# Adjusting thickness of a film with (11-20) faces to reach a target mean nearest-neighbour distance in NbN (WC type)

This search looks for the thickness of a film with (11-20) faces that brings the mean nearest-neighbour distance of NbN (WC type) to 2.1458 Å within 0.0030 Å. All runs use PET-OMAD-S in UPET 0.3.1. Runs are possible only at the following settings: 5.9, 7.3, 8.8 and 10.3 Å.

The first run, at 8.8 Å, gives 2.1347 Å.

As the value is below the target and the direction is not yet known, a run at 10.3 Å follows. The result is 2.1473 Å.

This lies within the tolerance, so the search ends here.